## Which biaxial strain in the (001) plane brings SiO2 (rutile) to the wanted density?

Our target is a density of 4.04 g/cm³ for SiO2 (rutile), within 0.01 g/cm³. We vary the biaxial strain in the (001) plane and calculate each setting with PBE in VASP 6.6.1. At present the workflow accepts just the settings -1.5, 0, +1.5 and +3 %.

The first run, at +3 %, gives 3.95 g/cm³.

The last run leaves the value too low. It is known that stretching a crystal usually lowers its density. Accordingly, the next run takes +1.5 %, giving 4.04 g/cm³.

The value is close enough to 4.04 g/cm³, so no further runs follow.